### The Debye temperature of TaC (rock salt) as a function of share of Ta replaced by Zr

We ask at which share of Ta replaced by Zr the Debye temperature of TaC (rock salt) reaches 681 K, within 4 K, and answer with PBEsol calculations in GPAW. Runs are available at 25, 50, 75 and 100 % and at no other setting.

Our first run uses 50 % and returns 647 K.

The result is too low. One point does not fix the direction, so we test 75 %, which yields 678 K.

This falls inside the tolerance, and no further run is needed.